**Setting the band gap of PtSnS (P2_13) by variation of shear strain between [110] and [001]**

Target: band gap of PtSnS (P2_13) equal to 0.581 eV, within 0.005 eV. The shear strain between [110] and [001] needed is found from LDA calculations in SIESTA. Geometries: relaxed earlier with PBEsol. Only the settings 0, +1.12, +2.25 and +3.38 % are available for calculation.

Starting at 0 %, a value of 0.643 eV is found. +2.25 % was chosen next, because the first run, made at one end of the range, had given a value that was too high and left settings on only one side. It gave 0.580 eV. The value is within the tolerance, and the search was stopped here, after two runs. The interpolated setting for 0.581 eV is about +2.21 %.